### Locating a target work function within films that contain tantalum

Target: work function of 5.1 eV, tolerance 0.1 eV. Candidates: 9 films that contain tantalum. Method: PBEsol. Program: CP2K. Calculations are made one candidate at a time. For each candidate, the mean nearest-neighbour distance from earlier calculations is as follows.

| candidate | crystal structure | film | mean nearest-neighbour distance (Å) |
|---|---|---|---|
| Ta2WN3(11-20) | – | 9 Å, W at the surface | 2.13 |
| Ta2VN3(11-20) | – | 9 Å, V at the surface | 2.10 |
| Ta2NbC3(001) | Immm | 9.5 Å | 2.16 |
| TaNbRu2(110) | P4/mmm | 10.7 Å | 2.64 |
| TaGe2(0001) | – | 9 Å, Ta at the surface | 2.61 |
| TaW(010) | Cmme | 6.9 Å | 2.72 |
| TaVRu2(110) | P4/mmm | 8.3 Å | 2.56 |
| TaNi2(001) | I4/mmm | 3.9 Å | 2.58 |
| TiTaV3(110) | – | 8 Å, Ti at the surface | 2.49 |

Earlier results for films that contain tantalum show that those with a larger mean nearest-neighbour distance mostly have a larger work function. This guides the choice of candidates.

1. Run 1, TiTaV3(110): 3.8 eV.
2. The value is too low. TaW(010), with its larger mean nearest-neighbour distance of 2.72 Å, is calculated next and yields 5.1 eV.

This crystal is the one sought, and the search ends.